This search asks which strain along [001] under uniaxial stress gives MgTiPtO4 (Imma) a uniaxial stress of 0.5 GPa, within 0.1 GPa. The calculations are done with MACE-MPA-0 in MACE. Runs can be done at -2, -1, +1 and +2 %, but not at any setting in between or beyond.

The search begins at +2 %, with a result of 1.1 GPa.

The current result is too high. Given that more stretching needs more tensile stress, the setting +1 % is the sensible next step, and it yields 0.5 GPa. That falls close enough to 0.5 GPa, and the search is done.